For V2FeRu (P4/mmm), the mean nearest-neighbour distance depends on biaxial strain in the (100) plane. Which value gives 2.505 Å, within 0.001 Å? PBEsol calculations in Quantum ESPRESSO decide. Each run must use one of the listed settings. These are -1.6, -0.8, 0, +0.8 and +1.6 %.

The first run, at 0 %, gives 2.498 Å. We know that stretching a crystal usually moves its atoms apart. The current value is too low. This points to +1.6 % as the next setting. The result is 2.511 Å. Draw a straight line through the last two results. It hits the target at about +0.86 %. We run the nearest setting, +0.8 %, and get 2.504 Å. This is within the tolerance. The search ends.